Search over strain along [0001] under uniaxial stress for a target mean nearest-neighbour distance of ZnSiO3 (R32)

This search looked for the strain along [0001] under uniaxial stress that brought the mean nearest-neighbour distance of ZnSiO3 (R32) to 1.8519 Å, within 0.0004 Å, using MACE-MPA-0 calculations in MACE. The settings open to the runs were limited to -3, -2, -1 and 0 %.

The first calculation was done at -1 % and gave 1.8493 Å. At this point the result was too low. It is known that stretching a crystal usually moves its atoms apart, so the search moved to 0 %. This gave 1.8522 Å. Since this lay within the tolerance, the search was complete.